To find a crystal among 13 films that contain magnesium whose band gap equals 0.534 eV within 0.100 eV, we calculated the band gap candidate by candidate using PBEsol in Quantum ESPRESSO 7.5. The following table gives, for each candidate, the mean nearest-neighbour distance known from earlier calculations.

| candidate | crystal structure | film | mean nearest-neighbour distance (Å) |
|---|---|---|---|
| MgHg2Te2S(100) | Imm2 | 6.7 Å | 2.6168 |
| MgHgS2(110) | P4/mmm | 10.7 Å | 2.6123 |
| CaMgO4(001) | P2_1/c | 5.2 Å | 1.7220 |
| MgScPtSi(10-10) | P6_3mc | 7.5 Å | 2.5675 |
| MgAlB4(100) | Immm | 6.1 Å | 1.8979 |
| Mg3ZnO4(11-20) | R-3m | 6.0 Å | 1.9966 |
| Li5Mg(11-20) | P-6m2 | 4.6 Å | 2.9640 |
| Mg3BN3(110) | P4/mmm | 8.7 Å | 1.7494 |
| MgTi2O5(001) | Cmcm | 10.0 Å | 1.8399 |
| MgMnGe(100) | P4/nmm | 9.6 Å | 2.5321 |
| La2MgTiO6(010) | P2_1/c | 8.4 Å | 2.0174 |
| Mg2ZnCdO4(110) | P4mm | 8.8 Å | 2.0968 |
| MgAl2(0001) | CdI2 type | 14.3 Å | 2.9196 |

Among films that contain magnesium, earlier results indicate that a larger mean nearest-neighbour distance is mostly accompanied by a smaller band gap. This relation was used to select the next candidate.

For the first candidate, La2MgTiO6(010), we obtain a band gap of 3.056 eV.

The value exceeds the target, and we therefore selected Li5Mg(11-20), whose mean nearest-neighbour distance of 2.9640 Å is larger. Its calculation gives 0.000 eV.

A straight line through the last two results puts the target at a mean nearest-neighbour distance of about 2.7986 Å. Of the candidates left, MgAl2(0001) comes nearest, with 2.9196 Å. It gives 0.000 eV.

As the value lies below the target, the search continued with MgHg2Te2S(100), which has a smaller mean nearest-neighbour distance of 2.6168 Å and gives 0.630 eV.

This crystal is therefore the one sought, and the search ended after four runs.